### Crystals of space group C2/m that contain gallium with a given mean nearest-neighbour distance

Among 13 crystals of space group C2/m that contain gallium, one with a mean nearest-neighbour distance of 2.6887 Å within 0.0300 Å is sought. PET-MAD-S 1.6 calculations in UPET 0.3.1 treat one candidate at a time.

Candidates listed with their known mean atomic mass:

```
candidate    mean atomic mass (u)
Ga4GeO8                        37
Ga4Ru3                         83
GaAuS2                         83
YScGaN3                        41
Ga6SbPSe4                      74
Ti6Al5Ga                       41
Y3Ga2N5                        48
Ga6SbPS4                       58
Sc4GaN5                        32
HfNbGa6                        86
Cs2LiGaH4F2                    38
Ga6SbPTe4                      90
NaZnGa8                        65
```

The candidates are crystals of space group C2/m that contain gallium. Earlier results for crystals of space group C2/m that contain gallium indicate that a higher mean atomic mass mostly comes with a larger mean nearest-neighbour distance, and this guides which candidate is tried.

The first candidate is Ga6SbPS4, with a mean nearest-neighbour distance of 2.5317 Å. The next candidate, NaZnGa8, has a higher mean atomic mass of 65 u and gives 2.5921 Å. A linear estimate through the last two points gives a mean atomic mass of about 76 u, so Ga6SbPSe4, at 74 u, is next. It yields 2.6279 Å. Drawing a straight line through the last two results gives a mean atomic mass near 89 u. Ga6SbPTe4, with 90 u, is the closest left and gives 2.7395 Å. Too high: the search moves to a lower mean atomic mass, choosing Ga4Ru3 (83 u). The result is 2.5215 Å. Linear estimate: a mean atomic mass of about 88 u. The nearest remaining candidate, HfNbGa6 (86 u), gives 2.6896 Å. With this result the crystal meets the target of 2.6887 Å, after six runs in all.